The task was to find the pressure at which the density of AgBr (rock salt) reached 7.31 g/cm³, within 0.04 g/cm³. This was answered with calculations using PBEsol in Quantum ESPRESSO 7.5. Runs could be carried out only at 0, 2, 4, 6 and 8 GPa.

Starting at 0 GPa, the calculation returned 6.82 g/cm³. The value at that point was too low. Since pressure raises the density, the next run used 4 GPa, which gave 7.28 g/cm³. With this result inside the tolerance, the search was complete after two runs.